Sought: the share of Ga replaced by Al at which the lattice parameter b of Ga2SeS (single layer) reaches 18.9629 Å, within 0.0080 Å. This is answered by calculations with PET-OMAD-S in UPET. Runs can be performed at the following settings only: 0, 33.3, 66.7, 83.3 and 100 %.

First, 83.3 % is tried, giving 18.9162 Å.

Too low. Since one run does not show which way to go, 100 % is tried next and gives 18.8845 Å.

The last two runs, joined by a straight line, point to about 59 %. At 66.7 %, the nearest available, 18.9423 Å is obtained.

Not far enough yet. Continuing in the same direction, the run at 0 % gives 19.0022 Å.

A straight line through the two latest results meets the target at about 44 %. The setting 33.3 % is taken as nearest and gives 18.9804 Å.

33.3 % and 66.7 % are neighbouring settings. The target of 18.9629 Å lies between their results, but neither is within the tolerance. The closest is 33.3 %, with 18.9804 Å. Linear interpolation between the two results puts the target at about 49 %.